The aim is to find the biaxial strain in the (001) plane at which the density of CdCu2GeSe4 (I-42m) reaches 5.647 g/cm³, within 0.007 g/cm³. This is determined by a series of PBEsol calculations in CP2K. Calculations are available only at the following settings: -2, -1, 0, +1 and +2 %.

A first calculation is made at 0 % and returns 5.610 g/cm³. The result up to this point is too low. Given that stretching a crystal usually lowers its density, the setting -1 % is examined next. It gives 5.647 g/cm³. The result lies within the tolerance, so the search is concluded.